**Finding the biaxial strain in the (11-20) plane that gives HfZn2SnO6 (R3) the right minimum direct gap**

The aim here is to find the biaxial strain in the (11-20) plane at which the minimum direct gap of HfZn2SnO6 (R3) reaches 2.693 eV, within 0.006 eV. Calculations with PBEsol in Quantum ESPRESSO provide the answer. Runs are available at -0.8, 0, +0.8 and +1.6 % and at no other settings.

A first calculation at +0.8 % yields 2.596 eV. That is too low, but a single run does not reveal which way to go, so a second run follows at +1.6 %. It gives 2.515 eV.

Fitting a straight line to the last two points puts the target near -0.16 %. At 0 %, the nearest setting available, the result is 2.674 eV. The direction was right and the distance too short. Going on to -0.8 % gives 2.704 eV. No available setting delivers the target of 2.693 eV within the tolerance. It lies between the results of the neighbouring settings -0.8 % and 0 %, of which -0.8 % is closer at 2.704 eV. Drawing a straight line between those two results suggests the target would be met at around -0.51 %.